Which pressure gives LaB6 (Pm-3m) the wanted density

We search for the pressure that brings the density of LaB6 (Pm-3m) to 4.93 g/cm³, with a tolerance of 0.01 g/cm³. Each run uses PBEsol in VASP 6.6.1. The calculations can be set up for the following settings and no others: 0, 2.5, 5, 7.5 and 10 GPa.

A first run at 10 GPa returns 5.05 g/cm³. So far the result is too high. We know that pressure raises the density. This points to 7.5 GPa as the next setting, which gives 4.99 g/cm³. A straight line through the last two points hits the target at about 5.0 GPa. At 5 GPa, the closest available, we obtain 4.93 g/cm³. The result lies within the tolerance, and the target of 4.93 g/cm³ is met after three runs.